## Screening crystals of four elements by effective hole mass

There are 9 candidates, all crystals of four elements. The goal is an effective hole mass of 0.72 mₑ, with a tolerance of 0.03 mₑ. Calculations use PBE in VASP, one crystal at a time.

Earlier calculations give the minimum direct gap of each candidate:

| candidate | structure | minimum direct gap (eV) |
|---|---|---|
| KNaH2S2 | Pm | 2.89 |
| Zn4TeSe2S | I-4 | 1.15 |
| NbInPb2O6 | Amm2 | 2.82 |
| Ge5Te2SeS2 | I4mm | 0.54 |
| Mg2Zn5CdO8 | R3m | 0.36 |
| LaYZnO4 | I4mm | 2.48 |
| LuTa2BiSe8 | Cm | 0.71 |
| Hf2SiGeO8 | Cmm2 | 2.61 |
| Al2Ga2AsP3 | Amm2 | 1.41 |

The choice is guided by earlier results for crystals of four elements. There, a larger minimum direct gap usually means a larger effective hole mass.

First up: Zn4TeSe2S, with a calculated effective hole mass of 0.23 mₑ.

That is too low. The next candidate has a larger minimum direct gap: LaYZnO4, at 2.48 eV. It gives 0.71 mₑ.

This crystal meets the target of 0.72 mₑ. The search stops.